The task is to find the pressure at which NaAlBrN (R3m) has a lattice parameter a of 3.7807 Å, to within 0.0060 Å, using calculations with PBEsol in SIESTA. Keep in mind that runs are available only at 0, 1, 2 and 3 GPa, so the answer has to be one of these values.

A first run at 0 GPa gives a value of 3.8660 Å.

Our current result is too high, and we know that pressure usually shortens the lattice parameters. This tells us which side of the range to search, and the next run, with 2 GPa, gives 3.7810 Å.

This meets the target of 3.7807 Å within the tolerance, and the search is complete.